### Adjustment of strain along [100] under uniaxial stress to set the volume per atom of B3PN2 (I-4m2)

The volume per atom of B3PN2 (I-4m2) was to be brought to 7.660 Å³, within 0.010 Å³, by choice of the strain along [100] under uniaxial stress. The runs used AM05 in Quantum ESPRESSO 7.5. No runs were possible between or beyond the listed settings, which were 0, +1.5, +3 and +4.5 %.

At +3 %, the first run gave 7.748 Å³.

With the value so far too high, the search moved to the side indicated by the physics, because stretching a crystal usually gives it more volume. The run at 0 % gave 7.584 Å³.

The last two runs, joined by a straight line, met the target near +1.4 %. The next run used +1.5 %, as near as was available, and gave 7.666 Å³.

With this the target was reached within the tolerance. The search took three runs in total.